### Screening crystals of space group P4/mmm that contain oxygen by Fermi velocity

Which of 8 crystals of space group P4/mmm that contain oxygen has a Fermi velocity of 6.613 ×10⁵ m/s, within 0.200 ×10⁵ m/s? Candidates are calculated one by one with r2SCAN in GPAW. Known mean atomic mass for each candidate:

```
candidate  mean atomic mass (u)
CaMnO2                       32
VO2F                         25
CaNiO2                       33
CaCrO2                       31
NaCuO2                       30
NaInO                        51
CaCuO2                       34
Pt2SeO                      121
```

Earlier results for crystals of space group P4/mmm that contain oxygen show that a higher mean atomic mass mostly comes with a higher Fermi velocity. This guides the choice of candidate.

Starting point VO2F, result 2.626 ×10⁵ m/s. This lies below the target. A crystal with a higher mean atomic mass is tried next: NaInO, at 51 u. The result is 6.632 ×10⁵ m/s. That matches the target of 6.613 ×10⁵ m/s, so this crystal is the answer. Search closed after two runs.